Which of 12 crystals that contain tantalum has a Young's modulus of 218 GPa, within 10 GPa? You calculate the Young's modulus for one candidate at a time with PET-OMat-S in UPET 0.3.1.

The table below lists the formation energy of each candidate, taken from earlier calculations.

| candidate | formation energy (eV/atom) |
|---|---|
| Ta3BeGa (Cmmm) | −0.2328 |
| TiTaCo3Ru3 (P4mm) | −0.1955 |
| Ta2VMo3 (P4/mmm) | −0.1307 |
| Ta3GeN (Cmcm) | −0.6411 |
| Hf2TaNbCN3 (P4mm) | −1.2360 |
| TaNbN2 (P-3m1) | −0.9546 |
| TaNb4P5 (C2/m) | −0.5800 |
| TiTaNb5N7 (I4mm) | −1.0892 |
| Sc2TaNbRu4Si4 (Pm) | −0.7621 |
| LiTa3 (Pm-3n) | 0.3637 |
| ZrHf2TaN4 (Cmmm) | −1.5972 |
| TaV7N8 (Fmm2) | −1.2122 |

Among crystals that contain tantalum, those with a higher formation energy mostly have a lower Young's modulus in earlier results, and this guides our choice. You start with Ta2VMo3, which gives 143 GPa. The result lies below the target. You move to a lower formation energy and pick TaNb4P5 (−0.5800 eV/atom), which yields 134 GPa. The result for TaNb4P5 moves away from the target, against the rule of thumb, so the formation energy is not all that counts. The search continues. To raise the value, you take TaNbN2, with a lower formation energy (−0.9546 eV/atom), and obtain 463 GPa. The last two points suggest, on a straight line, a formation energy of roughly −0.6756 eV/atom. Among the remaining crystals Ta3GeN is closest, at −0.6411 eV/atom. Its result is 212 GPa. The value is close enough to 218 GPa, so this crystal is the answer.